Goal: find the biaxial strain in the (001) plane at which Ga2O3 (C2/m) has a volume per atom of 10.88 Å³ (±0.02 Å³). All runs used GFN1-xTB in tblite. Runs are only available at -3, -2, -1 and 0 %.

First run at -3 %, result 10.72 Å³. Stretching a crystal usually gives it more volume. With the current value too low, that points to -1 %, and the run there gives 11.03 Å³.

The last two runs, joined by a straight line, put the target near -2.0 %. The closest available, -2 %, gives 10.87 Å³. That is within the tolerance, so the search stops here.